## Searching crystals of space group P-3m1 for a wanted value of volume per atom

We searched among 9 crystals of space group P-3m1 for one with a volume per atom of 14.33 Å³, within 0.50 Å³, calculating the volume per atom of one candidate at a time with PBE in the unnamed code. The table below listed the candidates with their mean atomic mass, which was known before the search began.

| candidate | mean atomic mass (u) |
|---|---|
| ScS4 | 34.6 |
| Ti2Cl | 43.7 |
| Cu2BO3 | 31.0 |
| Cr2AlC | 35.7 |
| CdSnO2 | 65.8 |
| LuAg3P4 | 77.8 |
| Ca2H3 | 16.6 |
| Pd3PtSe8 | 95.5 |
| Sn4C | 97.4 |

Earlier data on crystals of space group P-3m1 showed a higher mean atomic mass mostly paired with a larger volume per atom. The next candidate was chosen with this in mind.

A first run was made for ScS4, giving 23.62 Å³. The last value exceeded the target, so Ca2H3, with its lower mean atomic mass of 16.6 u, was calculated next, giving 14.50 Å³. With the value inside the tolerance around the target of 14.33 Å³, this crystal was the answer, found after two runs.